Target mean nearest-neighbour distance of MnFeNi2 (Pmmm) and the biaxial strain in the (100) plane that yields it

Using VASP 6.6.1 with PBE, we locate the biaxial strain in the (100) plane at which MnFeNi2 (Pmmm) reaches a mean nearest-neighbour distance of 2.534 Å to within 0.003 Å. The available settings are limited to -2, -1, 0, +1 and +2 %.

The first run, at -1 %, gives 2.510 Å. We know that stretching a crystal usually moves its atoms apart. As the present value is too low, the search continues with +1 % and obtains 2.535 Å. The search therefore ends after two runs, since the result falls within the tolerance.